At what pressure does MgZn2O3 (P3m1) reach a lattice parameter c of 7.9429 Å, within 0.0060 Å? Calculations with PBE in SIESTA 5.4.2 can answer that, as follows. Of all the settings one might want, only 0, 2, 4 and 6 GPa can actually be computed.

At 4 GPa the result is 7.9009 Å. Here it helps to recall that pressure usually shortens the lattice parameters. The value is currently too low, so the next run uses 2 GPa and gives 7.9404 Å. That is within tolerance of the target, so the search stops here.